**Selecting from crystals of two elements by minimum direct gap**

The aim is to find, among 12 crystals of two elements, one with a minimum direct gap of 3.70 eV (tolerance 0.20 eV). Candidates are calculated one by one using HSE06 in VASP 6.6.1. The calculations use structures previously relaxed with a different method, PBE.

For reference, the mean atomic mass of every candidate is given below.

| candidate | mean atomic mass (u) |
|---|---|
| FeS2 (Pnnm) | 40.0 |
| SiGe (P-6m2) | 50.4 |
| SrS (rock salt) | 59.8 |
| Si3Ge7 (R3m) | 59.3 |
| BiSb (R3m) | 165.4 |
| Na3Bi (P6_3/mmc) | 69.5 |
| Cs2Pt (P6_3/mmc) | 153.6 |
| SiO2 (I4_1/amd) | 20.0 |
| Al2S3 (R-3c) | 30.0 |
| Si3N4 (P6_3/m) | 20.0 |
| YN (zinc blende) | 51.5 |
| KBr (CsCl type) | 59.5 |

For crystals of two elements, earlier results link a higher mean atomic mass to a smaller minimum direct gap in most cases, so candidates were chosen with this in mind.

1. The first candidate is BiSb, with a minimum direct gap of 0.60 eV.
2. The value is below the target, so Na3Bi is chosen for its lower mean atomic mass of 69.5 u. Its result is 0.17 eV.
3. Against expectation, Na3Bi took the result away from the target. Clearly more than mean atomic mass is involved. The search proceeds with the remaining candidates. As the result falls short of the target, the next candidate has a lower mean atomic mass. SiO2 (20.0 u) yields 8.55 eV.
4. On a linear estimate the target corresponds to a mean atomic mass of about 48.6 u. Among those left, SiGe lies closest with 50.4 u. Its result is 0.83 eV.
5. Taking the last two results as points on a straight line places the target at a mean atomic mass near 39.1 u. With 40.0 u, FeS2 is the nearest remaining candidate. It gives 2.76 eV.
6. Draw a straight line through the last two results. It reaches the target near a mean atomic mass of 34.9 u. The closest remaining candidate is Al2S3 (30.0 u), and it gives 3.67 eV.

This crystal is therefore the one sought, and the search ends here.